The lattice parameter a of Si3Sn2C5 (P3m1) should come to 4.1150 Å (tolerance 0.0400 Å). The share of C replaced by Ge is varied, and each setting is calculated with PBE in VASP. The available settings are 0, 60, 80 and 100 %, and no others can be run.

Run 1, at 60 %, yields 3.7719 Å.
Too low so far, and one run does not show which way to go. A second run at 0 % gives 3.2954 Å.
The last step went the wrong way. On the other side, at 80 %, the value is 3.9486 Å.
The last step went the right way but not far enough. Further on, at 100 %, the value is 4.1177 Å.
That is within the tolerance of the target, so the search stops here.
Exactly 4.1150 Å lies at about 99.7 % by interpolation between runs.